A worked example: pressure and the density of LaCl3 (P6_3/m)

For LaCl3 (P6_3/m), we look for the pressure that gives a density of 4.357 g/cm³ (within 0.040 g/cm³). Calculations with PET-OMAD-S in UPET will tell us. We can only run the calculation at a fixed set of settings. These are 0, 2, 4, 6 and 8 GPa.

First try: 0 GPa. This gives 3.728 g/cm³. So far the value is too low. Since pressure raises the density, the search moves to 4 GPa. That run gives 4.194 g/cm³. From a straight line through the last two results, we expect the target near 5.4 GPa. The nearest setting on offer is 6 GPa. There we get 4.380 g/cm³. This is within the tolerance, and the search ends. In total we made three runs.